**Picking a crystal by its maximum zone-centre phonon frequency without LO shift from crystals of space group R3m that contain phosphorus**

I look among 12 crystals of space group R3m that contain phosphorus for one with a maximum zone-centre phonon frequency without LO shift of 363.39 cm⁻¹, within 5.00 cm⁻¹. Each candidate is calculated separately with MACE-MPA-0 in MACE.

From earlier calculations I already know the bulk modulus of every candidate:

| candidate | bulk modulus (GPa) |
|---|---|
| BaZrPI | 34 |
| Cu4GeP10 | 57 |
| GaIn4As2P3 | 60 |
| In7Sb3P4 | 51 |
| Ga5AsP4 | 79 |
| Al2Ga2Sb3P | 54 |
| In4As3P | 56 |
| MgSnAsP | 47 |
| Al5As4P | 87 |
| Al2In3As4P | 63 |
| In2SbP | 48 |
| AlB3P2N2 | 178 |

Earlier results for crystals of space group R3m that contain phosphorus show that those with a higher bulk modulus mostly have a higher maximum zone-centre phonon frequency without LO shift. I use this to choose the next candidate.

For In2SbP, the first candidate, I get a maximum zone-centre phonon frequency without LO shift of 277.35 cm⁻¹. This is too low, so I take a crystal with a higher bulk modulus next: Ga5AsP4, whose bulk modulus is 79 GPa. It gives 360.00 cm⁻¹. With this result I have found the crystal I was looking for.